## A search over the share of Zn replaced by Mg for a given band gap of Zn2SnO4 (spinel)

For Zn2SnO4 (spinel), the question was which share of Zn replaced by Mg would bring the band gap to 1.072 eV, within 0.080 eV. Runs with r2SCAN+D3(BJ)-ATM in the unnamed plane-wave code were made to settle it. The available settings were 0, 25, 50, 75 and 100 %, and no calculations were made between or beyond them.

At 75 %, the first calculation gave 1.941 eV. Too high, but one run alone did not reveal which way to move. A run at 100 % followed and gave 2.761 eV. The linear estimate from the last two runs was about 49 %. The closest setting available was 50 %, and it gave 1.595 eV. From the last two runs, a linear estimate put the target at about 28 %. The nearest setting we could use was 25 %. It gave 1.387 eV. The last step went the right way but not far enough, so the next run was made further on, at 0 %. It gave 1.126 eV. With the result inside the tolerance around the target of 1.072 eV, the search finished after five runs.